ZrTi3O8 (C222): biaxial strain in the (010) plane required for a target mean nearest-neighbour distance

For ZrTi3O8 (C222), the aim is a mean nearest-neighbour distance of 1.987 Å, within 0.002 Å, by adjusting the biaxial strain in the (010) plane. Each run is calculated with PBE in the unnamed plane-wave code. Calculations are available only at 0, +0.8, +1.6 and +2.4 %.

The search starts at 0 %, which gives 1.954 Å. The value so far is too low. Since stretching a crystal usually moves its atoms apart, the next setting is +1.6 %, which gives 1.976 Å. A straight line through the last two runs reaches the target at about +2.40 %. The nearest available setting, +2.4 %, gives 1.987 Å. This falls within the tolerance, which concludes the search.